Which biaxial strain in the (100) plane gives CuSnH12N2O6 (P-1) the wanted effective hole mass

The question was at which biaxial strain in the (100) plane the effective hole mass of CuSnH12N2O6 (P-1) reached 3.01 mₑ, within 0.03 mₑ. We answered it with PBEsol+D3 calculations in GPAW. The geometries came from an earlier relaxation with r2SCAN+D3(BJ). The answer had to come from runs at -3, -1.5, 0 and +1.5 %. Those were the only settings allowed.

A first run at 0 % came out at 2.74 mₑ. The result fell short. We needed a second point, so we ran at -3 %. The value was 2.43 mₑ. Fitting a straight line to the last two points gave about +2.6 %. At +1.5 %, the nearest available setting, the value was 3.01 mₑ. That fell within the tolerance. No further run was needed.